## Tuning the minimum optical phonon frequency of Li2HCl (R-3m) by biaxial strain in the (0001) plane

At which biaxial strain in the (0001) plane does the minimum optical phonon frequency of Li2HCl (R-3m) reach 209.68 cm⁻¹, within 1.00 cm⁻¹? We answer this with WC calculations in SIESTA. The calculations can be set up for the following settings and no others: 0, +1, +2 and +3 %.

The first run, at 0 %, gives 231.59 cm⁻¹. The first result, taken at an end of the range, was too high. This leaves only one direction open. Running with +1 % gives 219.66 cm⁻¹. From the last two runs, a linear estimate gives roughly +1.8 %. The nearest setting is +2 %, with a result of 209.94 cm⁻¹. The run at +2 % gives 209.94 cm⁻¹ and meets the target. In total the search needed three runs.